Calculations with MACE-MPA-0 in MACE, one candidate at a time, are used to find which of 10 crystals of three elements has a Young's modulus of 157.5 GPa, allowing 8.0 GPa.

Previous calculations supply the starting point here, namely the volume per atom of each candidate:

| candidate | volume per atom (Å³) |
|---|---|
| FeMo3N4 (P2/m) | 9.57 |
| Al2Cu3Ag3 (R-3m) | 14.86 |
| Li9Sb2As (Immm) | 16.60 |
| ZrCdO3 (R3c) | 13.52 |
| Mg4ZnO5 (C2/m) | 9.74 |
| Co8RhRu (P3m1) | 11.73 |
| Ti3VO8 (C2/m) | 10.64 |
| Sn5Te4Se (I4/mmm) | 31.73 |
| HfAlN (P31m) | 13.02 |
| Li3SbO4 (Pmn2_1) | 12.06 |

Past results for crystals of three elements suggest that a larger volume per atom mostly comes with a lower Young's modulus. The search leans on that tendency when picking candidates.

1. To start with, Al2Cu3Ag3 is calculated and gives 65.8 GPa.
2. Being too low, the result points towards a smaller volume per atom, so FeMo3N4 is tried next. Its volume per atom is 9.57 Å³, and it yields 404.2 GPa.
3. Joining the last two results with a straight line points to a volume per atom of about 13.43 Å³. Among those still untried, ZrCdO3 (13.52 Å³) is nearest, and its result is 158.1 GPa.

That falls inside the tolerance, so this is the crystal the search set out to find.